Finding a suitable longitudinal speed of sound among crystals that contain nickel

This example searches 12 crystals that contain nickel for a longitudinal speed of sound of 4.955 km/s, within 0.040 km/s. Using LAMMPS with EAM, we calculate the candidates one by one.

Each candidate's mean nearest-neighbour distance has been calculated before, and the values are summarised below.

\begin{tabular}{lrr}
\hline
candidate & structure & mean nearest-neighbour distance (Å) \\
\hline
Fe4NiCu2Pt & Amm2 & 2.516 \\
Al8Co3Ni & Pm-3m & 2.434 \\
FeCo2Ni4Pd & P-4m2 & 2.507 \\
Fe3CoNi5Pd3 & Pmm2 & 2.548 \\
Co2NiPd & Pmmm & 2.521 \\
FeNi6Pt & Cmcm & 2.471 \\
Fe2CoNi4Pd & Pmmm & 2.506 \\
Co2Ni4PdPt & Pmmm & 2.544 \\
Co2NiAg & I4/mmm & 2.627 \\
Al2Co3Ni2Cu3 & Pm & 2.514 \\
NiPd & WC type & 2.654 \\
FeNi3Pt4 & P4mm & 2.541 \\
\hline
\end{tabular}

For crystals that contain nickel, a larger mean nearest-neighbour distance has mostly gone together with a lower longitudinal speed of sound in earlier results. We use this to decide which candidate to try. For the first candidate, Fe4NiCu2Pt, the longitudinal speed of sound is 4.254 km/s. That is too low, so the next candidate should have a smaller mean nearest-neighbour distance: FeNi6Pt, at 2.471 Å. It gives 5.048 km/s. This is above the target. A larger mean nearest-neighbour distance should help. Fe2CoNi4Pd has a mean nearest-neighbour distance of 2.506 Å, and its result is 4.968 km/s. This crystal therefore meets the target, and the search stops after three runs.